Target: volume per atom = 18.34 Å³ ± 0.50 Å³. Candidates: 11 crystals that contain phosphorus. Method: optB88-vdW in VASP, one candidate per run. Values of mean atomic mass, already known for all candidates, are as follows.

```
candidate   structure  mean atomic mass (u)
Ta2AsP             Pc                 116.9
Al4PN3          P-43m                  22.6
In4PN3          P-43m                  66.5
TaP            I4_1md                 106.0
MoP           WC type                  63.5
AlInAsP          Pmm2                  61.9
Ga4PN3          P-43m                  44.0
Ga2In3As4P       Imm2                  81.5
GaB5P3N3        P-6m2                  21.6
Cd2PCl           P3m1                  72.8
B4PN3           P-43m                  14.5
```

Rule from earlier results, limited to crystals that contain phosphorus: a higher mean atomic mass mostly goes with a larger volume per atom. This rule guides the choice.

1. The first run, on Al4PN3, yields 12.78 Å³.
2. Too low. Next: Ga4PN3, with a higher mean atomic mass (44.0 u). Result: 13.75 Å³.
3. The value is below the target, which calls for a higher mean atomic mass. In4PN3, at 66.5 u, gives 18.30 Å³.

This crystal is the one sought, and the search ends after three runs.